Progress on finding the strain along [11-20] under uniaxial stress that gives SiGe (P6_3/mmc) the wanted transverse strain

At what strain along [11-20] under uniaxial stress does the transverse strain of SiGe (P6_3/mmc) come to 0.436 %, within 0.050 %? To answer this, we ran calculations with PET-OMat-S in UPET at a sequence of settings. Only the settings -2.4, -1.2, +1.2 and +2.4 % were available for runs, and no values between them have been computed.

The first run, at +2.4 %, gave -0.504 %. Since a crystal that is stretched in one direction usually shrinks across it, and the value found so far was too low, the search shifted to +1.2 %, where the result was -0.253 %. The last two runs, joined by a straight line, point to about -2.1 %. At -2.4 %, the nearest setting we could use, the calculation gave 0.441 %. This lies within the tolerance, so the search ended here after three runs.

All of the runs described above appear in the next table, listed in the sequence in which they were made.

| strain (%) | transverse strain (%) |
|---|---|
| 2.4 | -0.504 |
| 1.2 | -0.253 |
| -2.4 | 0.441 |